We have 13 crystals with the cubic perovskite structure to choose from. We want one with a transverse speed of sound of 1.3 km/s, give or take 0.1 km/s. Each candidate is calculated in turn with PET-MAD-S 1.6 in UPET 0.3.1.

Here is the mean atomic mass of each candidate. These values are already known.

```
candidate  mean atomic mass (u)
BaNaF3                     43.5
AgWO3                      67.9
CaMoO3                     36.8
NaMoS3                     43.0
CsSnF3                     61.7
NaMgF3                     20.9
SrNbO3                     45.7
CsPbF3                     79.4
CsPbBr3                   116.0
LiSrH3                     19.5
ZnTlF3                     65.4
BaMoO3                     56.3
SrMoO3                     46.3
```

We can lean on earlier results for crystals with the cubic perovskite structure. In those, crystals with a higher mean atomic mass mostly had a lower transverse speed of sound. The choice follows this trend. The first candidate is SrMoO3. Its transverse speed of sound comes out as 3.5 km/s. That is too high. So next we pick a crystal with a higher mean atomic mass: CsPbBr3, at 116.0 u. It gives 1.3 km/s. That is close enough to 1.3 km/s. This crystal is the one we wanted.